At which biaxial strain in the (0001) plane does the mean nearest-neighbour distance of AlBN2 (P3m1) reach 1.615 Å, within 0.001 Å? I answer this question with MACE-MPA-0 calculations in MACE 0.3.16. For this question, I am limited to -3.6, -2.4, -1.2 and 0 %.

At 0 % the calculation gives 1.639 Å. My result is too high at this point. Since stretching a crystal usually moves its atoms apart, the next setting should be −1.2 %. It gives 1.631 Å.

The linear estimate from the last two runs puts the target at about −3.6 %. The nearest setting I can use is −3.6 %, and there I get 1.615 Å. This result lies within the tolerance of the target value, so no further run is needed.